This entry seeks, among 12 crystals of space group Cm that contain oxygen, one with a Debye temperature of 485.06 K, within 10.00 K. The Debye temperature is calculated for one candidate at a time with MACE-MPA-0 in MACE.

Each candidate's mean nearest-neighbour distance, taken from earlier calculations, is shown in the following table.

```
candidate       mean nearest-neighbour distance (Å)
MgZn2CdO4                                     2.018
LuGa2InO6                                     1.959
MgCo5O6                                       1.995
Ba3Ti2SnO9                                    2.149
LaTa2AlO8                                     1.933
ScZn2Al3O8                                    1.931
BaSr3I4O2                                     2.815
GdAl2GaO6                                     1.877
ZnCdGe2O4                                     1.966
Mg3Zn3Al3GaO12                                1.943
ScIn3O6                                       2.097
Sc2SiSnO7                                     1.835
```

Earlier results for crystals of space group Cm that contain oxygen show that those with a larger mean nearest-neighbour distance mostly have a lower Debye temperature. This guides the choice among the candidates. Starting with MgZn2CdO4 gives 344.95 K. Since the result falls short of the target, Sc2SiSnO7 follows, its mean nearest-neighbour distance being smaller at 1.835 Å. The result is 478.13 K. This crystal matches the target of 485.06 K and is the one that was looked for. The search ends after two runs.